Suppose we want the mean nearest-neighbour distance of CdSe (wurtzite) to be 2.570 Å, within 0.006 Å. At which share of Se replaced by S does this happen? We find out through calculations with PBEsol+D3, run in SIESTA 5.4.2. Only 0, 16.7, 50, 83.3 and 100 % are available as settings for the runs, and any answer must be chosen from among them.

A first run at 50 % gives us 2.529 Å.

So far the result is too low. With only one point we do not know which way the setting should move, so a second run at 0 % follows, giving 2.615 Å.

If we draw a straight line through the two most recent results, it meets the target near 26 %. We therefore run at 16.7 %, the closest available setting, and get 2.567 Å.

This is close enough to 2.570 Å to count as a match, so no further runs are needed. In total we made three runs.